The minimum direct gap of Ta2O5 (Pmmn) depends on the strain along [010] under uniaxial stress. Runs with r2SCAN in the unnamed code are used to find where it comes to 3.596 eV, within 0.004 eV. Runs can only be done at -2.25, -1.5, -0.75 and 0 %. Nothing in between is available.

A first run at 0 % gives a value of 3.515 eV. Run 1 was at an end of the available range. The value was too low. The search continues on the one remaining side. Setting -0.75 % gives 3.534 eV. Not far enough yet, so the search moves on to -1.5 %, which gives 3.561 eV. A straight line through the last two runs reaches the target at about -2.47 %. The nearest available setting is -2.25 %, which gives 3.596 eV. This lies within the tolerance, and the search ends.